**The bulk modulus across crystals that contain arsenic and how to locate a target value**

The task is to find, among 14 crystals that contain arsenic, one whose bulk modulus is 52.95 GPa to within 1.00 GPa. Each candidate is calculated in turn with SevenNet-l3i5 in SevenNet 0.13.0. The following table gives the formation energy for each candidate, as obtained in earlier calculations.

| candidate | structure | formation energy (eV/atom) |
|---|---|---|
| Ga5InSb3AsP2 | Cm | -0.228 |
| Al5Sb3As2 | I-4m2 | -0.276 |
| Al2In4As3P3 | P3m1 | -0.314 |
| GaAlAs2 | P-4m2 | -0.428 |
| GaIn5Sb4AsP | Cm | -0.156 |
| AlGa4As4N | I-4m2 | -0.237 |
| Al6AsN5 | P31m | -1.078 |
| Al5GaAs5P | P3m1 | -0.246 |
| Mn2Cu2BiAs | P4mm | 0.137 |
| YAs | rock salt | -1.560 |
| GaIn3As2N2 | Pm | 0.068 |
| AlGa4Sb2As3 | Cm | -0.270 |
| Al3Ga3As5P | Cm | -0.442 |
| ZnSnAs2 | P-4m2 | -0.191 |

Earlier results for crystals that contain arsenic suggest a trend: a higher formation energy usually comes with a lower bulk modulus. The choice of candidates follows this trend.

1. The search starts at Al6AsN5, and the bulk modulus we obtain is 162.67 GPa.
2. That is too high, so we turn to a crystal with a higher formation energy: Mn2Cu2BiAs, with 0.137 eV/atom. It gives 52.93 GPa.

So this crystal fits the target within the tolerance, and we stop here.